The question was at which biaxial strain in the (010) plane the maximum zone-centre phonon frequency without LO shift of TiSi (Cmmm) comes to 370 cm⁻¹, within 1 cm⁻¹. We answered it with PBEsol calculations in Quantum ESPRESSO. Runs can be performed at -1, -0.5, 0, +0.5 and +1 %, and at no other setting.

The initial run at +0.5 % resulted in 359 cm⁻¹. The result fell short of the target. A second run at +1 % was needed to see which way to move, and it gave 354 cm⁻¹.

The last two runs define a straight line that meets the target at roughly -0.60 %. The nearest setting we could use was -0.5 %, and it gave 369 cm⁻¹. This run, at -0.5 %, gave 369 cm⁻¹ and met the target. In total, the search took three runs.